Progress on adjusting biaxial strain in the (001) plane to bring the in-plane stress of Fe6SiGe (P4/mmm) to a target value

At which biaxial strain in the (001) plane does Fe6SiGe (P4/mmm) reach an in-plane stress of 0.990 GPa, within 0.100 GPa? We settle this with PBEsol calculations done in VASP. We can run the calculation at -2, -1, +1 and +2 %, but not at settings between these values.

The first run, at -1 %, gives -1.678 GPa. Our current value was too low. Physics helps here: more stretching needs more tensile stress. That fixes the side of the next setting, +2 %, and the run there gave 1.410 GPa. Between -1 % and +2 % the value passes the target, so we tried +1 % next. The result is 1.040 GPa. That meets the target of 0.990 GPa within the tolerance, which ends the search after three runs. Interpolated between the calculated points, the value 0.990 GPa is reached at roughly +0.96 %.